One candidate at a time, calculations with LDA in VASP determine the density until one of 13 crystals of two elements gives 5.4 g/cm³ within 0.6 g/cm³. The candidates and their known mean atomic masses are as follows.

| candidate | structure | mean atomic mass (u) |
|---|---|---|
| GaSn3 | Fm-3m | 106 |
| IrTc | WC type | 145 |
| PtTc | P4/mmm | 146 |
| ZrHg | P4/mmm | 146 |
| CuI | NiAs type | 95 |
| CuCl | zinc blende | 49 |
| Ti2Sn | P6_3/mmc | 71 |
| LaP | CsCl type | 85 |
| CO2 | Pnnm | 15 |
| TlF | rock salt | 112 |
| NbH | I4/mmm | 47 |
| AlP | CsCl type | 29 |
| La3In | Cu3Au type | 133 |

The search relies on a trend from earlier results for crystals of two elements: where the mean atomic mass is higher, the density is mostly higher as well.

IrTc comes first and gives 17.4 g/cm³. The result exceeds the target. The search moves to a lower mean atomic mass and takes AlP (29 u), which gives 3.3 g/cm³. The last two results, joined by a straight line, point to a mean atomic mass of about 46 u. NbH (47 u) lies nearest and gives 8.1 g/cm³. The search ends without a match. The results so far and the rule that guides the search place the wanted crystal at a mean atomic mass between 29 u and 47 u, but no untried candidate falls in that range. The closest result belongs to AlP, at 3.3 g/cm³.